Tuning the electron affinity of CdS (wurtzite) by thickness of a film with (10-10) faces

For CdS (wurtzite), the thickness of a film with (10-10) faces is sought that gives an electron affinity of 3.46 eV, with a tolerance of 0.05 eV. All runs use PBE in SIESTA. No setting other than 3.6, 7.2, 10.7 and 14.3 Å can be used in the runs.

At 7.2 Å the first result is 4.13 eV.

The result lies above the target. A single run cannot indicate the direction of change, so a second is made at 10.7 Å, returning 4.29 eV.

Since the last step increased the distance to the target, the search turns to the other side, at 3.6 Å, where the result is 3.47 eV.

This is within the tolerance, and the search ends.

Each of the runs described is set out in the table that follows, in the order performed.

```
thickness (Å)  electron affinity (eV)
7.2                              4.13
10.7                             4.29
3.6                              3.47
```